Finding a crystal with a specified formation energy among crystals that contain cobalt

Among 12 crystals that contain cobalt, we seek one with a formation energy of −0.6408 eV/atom within 0.0200 eV/atom. The calculations use PBEsol as implemented in Quantum ESPRESSO, one candidate at a time. Previous calculations provide the mean nearest-neighbour distance for all candidates. The table below collects them.

```
candidate,structure,mean nearest-neighbour distance (Å)
MnAl5Co2NiPt,Pm,2.47
TlCo2S2,I4/mmm,2.39
Fe2CoRh,Heusler,2.51
VCoSi2,P2_1,2.31
Co4Pd,I4/mmm,2.44
CoNi2PtSi4,Pm,2.29
AlCoCu2,P3m1,2.47
CoRuSi4,P4/mmm,2.32
NbCo2Ir,P4/mmm,2.61
LaCo5,P6/mmm,2.50
V4Co4Si3Ge,P-43m,2.32
CoIrSi4,R-3m,2.33
```

The choice of candidates follows a trend in earlier results for crystals that contain cobalt. There, a larger mean nearest-neighbour distance mostly comes with a higher formation energy.

LaCo5 is calculated first. The result is 0.0312 eV/atom.

The result is too high. We therefore pick a crystal with a smaller mean nearest-neighbour distance: CoNi2PtSi4, at 2.29 Å. It gives −0.6418 eV/atom.

This lies within the tolerance, so this crystal is the one looked for.